We want the density of LiZnP (half-Heusler) to come to 3.84 g/cm³, give or take 0.03 g/cm³, by changing the pressure. Each run is a calculation with r2SCAN in VASP. Only the following settings are available for runs: 0, 3, 6, 9 and 12 GPa.

At 0 GPa, the starting point, the result is 3.70 g/cm³. Because pressure raises the density, a result that is too low points toward 6 GPa. Running at 6 GPa, we obtain 3.98 g/cm³. From a straight line through the last two points we estimate 3.0 GPa. The closest setting available is 3 GPa, giving 3.85 g/cm³. Since this is within the tolerance, the search is finished after three runs.

It helps to see all the runs together. The table gives them in the order in which they were done.

| pressure (GPa) | density (g/cm³) |
|---|---|
| 0 | 3.70 |
| 6 | 3.98 |
| 3 | 3.85 |